We are looking for a crystal among 13 crystals of three elements whose transverse speed of sound is 3.09 km/s, give or take 0.20 km/s. Each candidate is calculated separately with GFN1-xTB in tblite. Before starting, here is the mean atomic mass of every candidate, taken as known.

```
candidate,structure,mean atomic mass (u)
In5As2P3,I-4m2,82
Si5SnN8,R-3m,27
Al2InP3,I-4m2,44
TiSi5N8,R-3m,21
VGa3O7,R3m,34
Si2Ge3Sn,Cmc2_1,65
Al6AsP5,P3m1,33
TiSi3C4,P3m1,23
NbSi5C6,P3m1,25
CdPb5Se6,C2/m,135
Ga3As2P,I-4m2,65
ZrV3C4,Pm-3m,37
GaAlAs2,P3m1,62
```

For crystals of three elements, earlier results suggest that the mean atomic mass and the transverse speed of sound move in opposite directions: a higher mean atomic mass mostly means a lower transverse speed of sound. The choice of candidate follows this rule. The search begins with Si2Ge3Sn. Its transverse speed of sound is 2.74 km/s. To bring the result up, we choose GaAlAs2, whose mean atomic mass of 62 u is lower. Its result is 2.57 km/s. The result for GaAlAs2 breaks the rule of thumb, a reminder that the mean atomic mass is not the only factor. The search continues. Since the result is too low, the next candidate should have a lower mean atomic mass. We take Al2InP3 (44 u) and get 3.16 km/s. This is the crystal we were looking for, so the search stops here.